Selection among crystals of three elements by minimum direct gap

Among 9 crystals of three elements, we seek a crystal whose minimum direct gap equals 2.287 eV to within 0.100 eV. Candidates are calculated one after the other with PBE+D3(BJ), using CP2K. The geometries on which these values rest were obtained by relaxation with LDA.

The candidates are listed below with their mean atomic mass, which is known beforehand.

\begin{tabular}{lrr}
\hline
candidate & structure & mean atomic mass (u) \\
\hline
GaAlAs2 & Cm & 61.64 \\
Al5GaN6 & P31m & 24.06 \\
NaGaO2 & P3m1 & 31.18 \\
ZnSiN2 & R3m & 30.37 \\
SiCO4 & Cmmm & 17.35 \\
Si3GeO8 & C2/m & 23.74 \\
LiSi2N3 & Cmc2\_1 & 17.52 \\
LaAlO3 & R-3c & 42.78 \\
Ga3AlAs4 & Cm & 66.98 \\
\hline
\end{tabular}

In earlier results for crystals of three elements, the mean atomic mass and the minimum direct gap mostly move in opposite directions, a higher mean atomic mass corresponding to a smaller minimum direct gap. This trend directs the search.

The first candidate is ZnSiN2, whose minimum direct gap comes out as 0.806 eV. Being below the target, the result points to a crystal with a lower mean atomic mass. For SiCO4, with 17.35 u, the calculation gives 2.249 eV. This is the crystal that was looked for, and the search stops here.